### Selection from crystals of three elements on the basis of maximum instantaneous d-shell moment

The task is to find which of 9 crystals of three elements has a maximum instantaneous d-shell moment of 1.697 μB, to within 0.060 μB. The maximum instantaneous d-shell moment is calculated for one candidate at a time with PBEsol+DMFT in w2dynamics 1.1.5 on the bands of Quantum ESPRESSO 7.5. The geometries used here are those obtained from an earlier relaxation with PBEsol. The DMFT results are for the paramagnetic state at 600 K. The table below lists the maximum lasting d-shell moment of every candidate, as obtained in earlier calculations.

```json
[
  {"candidate": "MgMoF6", "structure": "R-3", "max. lasting moment of a d shell (μB)": 1.869},
  {"candidate": "Fe3Ni2Pt", "structure": "Pmma", "max. lasting moment of a d shell (μB)": 2.359},
  {"candidate": "Mn4Al5Ni", "structure": "P4/mmm", "max. lasting moment of a d shell (μB)": 2.255},
  {"candidate": "MgVSe2", "structure": "C2/m", "max. lasting moment of a d shell (μB)": 2.975},
  {"candidate": "TiCoGe", "structure": "P-62m", "max. lasting moment of a d shell (μB)": 0.237},
  {"candidate": "Fe4SeS5", "structure": "C2", "max. lasting moment of a d shell (μB)": 0.247},
  {"candidate": "BaMn2Pb2", "structure": "I4/mmm", "max. lasting moment of a d shell (μB)": 3.684},
  {"candidate": "Fe2CoPt", "structure": "I4/mmm", "max. lasting moment of a d shell (μB)": 2.107},
  {"candidate": "HfAlPd2", "structure": "I4/mmm", "max. lasting moment of a d shell (μB)": 0.020}
]
```

The selection draws on earlier results for crystals of three elements, in which a larger maximum lasting d-shell moment has mostly been accompanied by a larger maximum instantaneous d-shell moment. Starting with BaMn2Pb2, the maximum instantaneous d-shell moment comes out at 3.787 μB. Since the value is too high, the search moves to a smaller maximum lasting d-shell moment and takes Fe4SeS5 (0.247 μB), which yields 1.632 μB. Next comes MgMoF6, chosen for its larger maximum lasting d-shell moment of 1.869 μB because the last result was too low, and it yields 2.092 μB. Outcome: no match found. The guiding rule, taken together with the results so far, places the maximum lasting d-shell moment of the required crystal between 0.247 μB and 1.869 μB. No untried candidate lies in that interval. Closest result recorded: Fe4SeS5, with 1.632 μB.